We sought the volume per atom at which the pressure of RuSe (zinc blende) reaches 0.4 GPa to within 0.1 GPa, using PBE calculations in VASP. Runs are available at 19.696, 20.009, 20.426, 20.752, 20.843, 22.302, 24.068 and 24.548 Å³ and at no other settings.

An initial calculation at 19.696 Å³ returned 7.8 GPa. It is known that a smaller volume means a higher pressure. With the current value too high, the search moved to 20.426 Å³, where the result was 2.6 GPa. A straight line through the last two points reaches the target at about 20.735 Å³. The nearest available setting is 20.752 Å³, which gave 0.6 GPa. The change was in the correct direction but insufficient, and we therefore proceeded to 20.843 Å³, which yielded 0.1 GPa. No setting met the tolerance. The target of 0.4 GPa lies between the results for 20.752 Å³ and 20.843 Å³, which are neighbouring settings, but neither result is close enough. The nearer of the two is 20.752 Å³, with 0.6 GPa, and linear interpolation between them places the target at about 20.788 Å³.